For GaInTl2Se4 (I-42m), we searched for the strain along [001] under uniaxial stress at which the volume per atom equals 29.005 Å³ to within 0.020 Å³, using SevenNet-0 as implemented in SevenNet. Runs could be performed only at 0, +1.5, +3 and +4.5 %.

Starting at 0 %, we obtain 28.854 Å³.

At this point the value is too low. It is known that stretching a crystal usually gives it more volume. Following this, we chose +1.5 %, which gives 29.018 Å³.

This is within the tolerance, so the search is complete.

If one interpolates between the runs, 29.005 Å³ is reached exactly at roughly +1.38 %.